Choice of a crystal with a prescribed formation energy from crystals that contain hafnium

To find which of 11 crystals that contain hafnium has a formation energy of −1.375 eV/atom within 0.090 eV/atom, I calculated the candidates one by one using VASP at the r2SCAN level. The search draws on the known mean atomic mass of each candidate, given in this table.

| candidate | mean atomic mass (u) |
|---|---|
| Zr2HfN3 (Immm) | 67.16 |
| Zr3HfNb4N8 (P-6m2) | 58.49 |
| Hf2TaAlO8 (I-4) | 57.74 |
| MgHf2O5 (Cmcm) | 57.66 |
| HfGa2MoO8 (Cm) | 45.16 |
| Y2HfTiO7 (Cm) | 46.92 |
| HfNi2Si (Pmma) | 80.99 |
| Hf3SnO8 (P-4m2) | 65.18 |
| ZrHfN (Cmmm) | 94.57 |
| HfNb3O8 (R-3m) | 48.77 |
| HfV3O8 (C2/m) | 38.28 |

Earlier results show a tendency among crystals that contain hafnium: a higher mean atomic mass mostly goes with a higher formation energy. This served as a guide for the choice. A first calculation for HfGa2MoO8 gave −2.475 eV/atom. The value was too low. Zr3HfNb4N8 has a higher mean atomic mass (58.49 u) and gave −1.618 eV/atom. A straight line through the last two results put the target at a mean atomic mass of about 62.27 u. Of the remaining candidates, Hf3SnO8 came nearest (65.18 u) and gave −3.338 eV/atom. Hf3SnO8 did not follow the expected trend, and its result lies further from the target. Factors other than the mean atomic mass evidently play a part. With the result too low, a higher mean atomic mass was called for, and ZrHfN (94.57 u) came next, giving −1.416 eV/atom. With this result inside the tolerance, this crystal is the one sought, found after four runs.